At which biaxial strain in the (111) plane does the density of ZnCu (CsCl type) reach 9.243 g/cm³, within 0.020 g/cm³? I answer this question with calculations using LDA in SIESTA. Calculations are available only at the following settings: -1.5, -0.75, 0, +0.75 and +1.5 %.

I started the search at 0 %, where the value comes out as 9.142 g/cm³.

The value so far is too low. Since stretching a crystal usually lowers its density, I move to -1.5 %, which gives 9.341 g/cm³.

On a linear estimate from the last two runs, the target lies at about -0.76 %. The next run was therefore at -0.75 %, which is as close as the settings allow, and it gives 9.239 g/cm³.

This meets the target of 9.243 g/cm³ within the tolerance, which concludes the search.